I want to find which of 14 crystals of space group P4/mmm has a Debye temperature of 729 K, within 20 K. I calculate the Debye temperature for one candidate at a time with LDA in Quantum ESPRESSO 7.5. The table below gives the mean atomic mass of each candidate, which I already had.

```
candidate,mean atomic mass (u)
RhIr,147.56
LaSnPb2,168.00
Ti2PtW,118.66
BaGaO2F,51.61
PtWMo2,142.71
Hf2CN,95.75
Ba2TeSe,120.31
Nb2CN,52.96
NaAgCl2,50.44
BaScO2F,46.66
Zr2CN,52.12
SrCaS2,47.95
SrCaO2,39.92
Ti2CN,30.44
```

For crystals of space group P4/mmm, earlier results suggest that when the mean atomic mass is higher, the Debye temperature is mostly lower. That guides my next pick.

First run: RhIr, with a Debye temperature of 480 K. That falls short, so I went to a lower mean atomic mass with Hf2CN (95.75 u): 576 K. Too low. I moved to Nb2CN, whose mean atomic mass is lower (52.96 u), and got 736 K. Close enough to 729 K. This is the one.